Sought: the biaxial strain in the (001) plane that gives Ti8Al4CN3 (P2/m) a density of 4.098 g/cm³ ± 0.008 g/cm³. Method: PBE. Program: GPAW. Calculations are available only at 0, +1, +2 and +3 %.

An initial calculation at +3 % gives 4.039 g/cm³. The result is too low. The next setting, +1 %, was taken on the side indicated by the fact that stretching a crystal usually lowers its density. It gave 4.148 g/cm³. The straight line through the previous two results meets the target at roughly +1.9 %, so the next run is at +2 %, the closest setting available. It gives 4.093 g/cm³. This is within the tolerance of the target, and the search ends.

All runs described above are listed below in the order in which they were carried out.

```
strain (%)  density (g/cm³)
3                     4.039
1                     4.148
2                     4.093
```